This part looks for the biaxial strain in the (0001) plane that gives MoS2 (P6_3/mmc) a band gap of 1.93 eV, within 0.01 eV. All runs use B3LYP in PySCF. The crystal structures used here had been relaxed beforehand with PBE+D3(BJ). The settings we can compute are limited to -3, -2, -1 and 0 %.

The first run, at 0 %, gives 1.82 eV.
A first run at the outermost setting gave a value that was too low. The only way to go from there is toward the other end, so we tried -1 % next and got 1.85 eV.
From a straight line through the two latest points, the target should lie near -3.7 %. At -3 %, the nearest available setting, we get 1.92 eV.
This is close enough to the target of 1.93 eV, and the search ends after three runs.